Adjusting biaxial strain in the (110) plane to reach a specified volume per atom in SnF2 (P4_12_12)

Target: a volume per atom of 19.62 Å³ (tolerance 0.06 Å³) for SnF2 (P4_12_12), to be reached by adjusting the biaxial strain in the (110) plane. Method PBE, code unnamed. The available settings are -1, 0, +1 and +2 %, and runs at any other setting are not possible.

The first run, at 0 %, gives 19.99 Å³.

The search moves to -1 %, because the value is too high and stretching a crystal usually gives it more volume. At -1 % the result is 19.62 Å³.

That meets the target of 19.62 Å³. Search complete.